The band gap of YbS (rock salt) as a function of thickness of a film with (001) faces, with a search for a target value

Here I determine, with SCAN calculations in VASP 6.6.1, the thickness of a film with (001) faces at which YbS (rock salt) has a band gap of 2.218 eV within 0.020 eV. The geometries used here had been relaxed with r2SCAN in advance. Only the settings 8.5, 11.3, 14.1 and 17 Å can be calculated here.

Starting at 11.3 Å, I get 2.373 eV.

That is too high, and from one run I cannot tell which way to go, so I make a second run at 14.1 Å. It gives 2.276 eV.

The last step went the right way but not far enough, so I go on to 17 Å. It gives 2.212 eV.

This falls within the tolerance, so I ended the search.